# Locating a desired effective electron mass among crystals of two elements

The aim was to identify which of 11 crystals of two elements had an effective electron mass of 0.518 mₑ within 0.010 mₑ. Candidates were calculated one after the other with PBE+D3(BJ) in CP2K 2026.2.

The following table lists the candidates together with their band gap, taken from earlier calculations.

```json
[
  {"candidate": "PbO", "structure": "P4/nmm", "band gap (eV)": 1.15},
  {"candidate": "CsO", "structure": "Immm", "band gap (eV)": 1.69},
  {"candidate": "AlP", "structure": "R-3m", "band gap (eV)": 0.68},
  {"candidate": "K3Sb", "structure": "P6_3/mmc", "band gap (eV)": 0.48},
  {"candidate": "SrCl2", "structure": "fluorite", "band gap (eV)": 5.21},
  {"candidate": "Ga2O3", "structure": "Ia-3", "band gap (eV)": 2.23},
  {"candidate": "MgTe", "structure": "zinc blende", "band gap (eV)": 2.25},
  {"candidate": "SrF2", "structure": "fluorite", "band gap (eV)": 6.79},
  {"candidate": "Al2O3", "structure": "R-3", "band gap (eV)": 5.83},
  {"candidate": "In2O3", "structure": "Ia-3", "band gap (eV)": 0.88},
  {"candidate": "GeS2", "structure": "P3_221", "band gap (eV)": 1.66}
]
```

Previous results on crystals of two elements showed the band gap and the effective electron mass mostly rising together, those with a larger band gap having a larger effective electron mass. This guided the search.

1. We began with PbO, which gave 0.294 mₑ.
2. This result was too low, so a crystal with a larger band gap was taken next: SrCl2, with 5.21 eV, gave 0.380 mₑ.
3. The result fell short of the target, so a candidate with a larger band gap was calculated next. For SrF2, with 6.79 eV, the result was 0.508 mₑ.

This value fell within the tolerance, so the crystal was accepted and the search was concluded.